For Fe5Ni2Pt3 (P4/mmm), the strain along [100] under uniaxial stress is to be found at which the mean nearest-neighbour distance equals 2.5692 Å within 0.0008 Å. Runs are made with PET-OMat-S in UPET. Runs are limited to the following settings: -0.75, 0, +0.75 and +1.5 %.

The search is begun at 0 %, where 2.5669 Å is found. A value that is too low has been obtained up to this point. Given that stretching a crystal usually moves its atoms apart, the next run is made at +1.5 %. The result is 2.5810 Å. The results at 0 % and +1.5 % bracket the target. The next run, at +0.75 %, yields 2.5688 Å. Agreement with the target within the tolerance is reached, and the search is closed, three runs having been made. Interpolation between the calculated points places exactly 2.5692 Å at roughly +0.775 %.